Target band gap of Al2O3 (R-3c): scan over biaxial strain in the (0001) plane

Calculations with PBE0@PBE in GPAW were run for Al2O3 (R-3c) to find the biaxial strain in the (0001) plane giving a band gap of 7.85 eV, within 0.05 eV. The geometries came from an earlier relaxation with PBE. Calculations were possible only at -2, -1, 0, +1 and +2 %, so the search was restricted to these settings.

Starting at 0 %, the calculation returned 8.47 eV. This came out too high, but one run alone did not show the direction, so a second run followed at -2 %, giving 8.88 eV. The last two runs, joined by a straight line, pointed to about +3.0 %. The next run was therefore made at +2 %, the nearest available setting, and gave 7.83 eV. At +2 %, the value of 7.83 eV met the target of 7.85 eV. In total, three runs were needed.